The task is to find the pressure at which SrO (rock salt) has a lattice thermal conductivity at 300 K of 15.6 W/(m K), within 1.0 W/(m K), using PBEsol in VASP. The choice is limited to 0, 3, 6 and 12 GPa, since runs are possible only there.

At 0 GPa, the first run gives 12.4 W/(m K). Too low at the end of the range: the first run leaves only one side to search. Running 6 GPa next gives 24.0 W/(m K). By a straight line through the last two points the target lies at about 1.7 GPa. The run at 3 GPa, nearest to it, gives 18.0 W/(m K). The neighbouring settings 0 GPa and 3 GPa bracket the target of 15.6 W/(m K), but neither result lies within the tolerance. The closest is 3 GPa, with 18.0 W/(m K). A straight line between the two results reaches the target at about 1.7 GPa.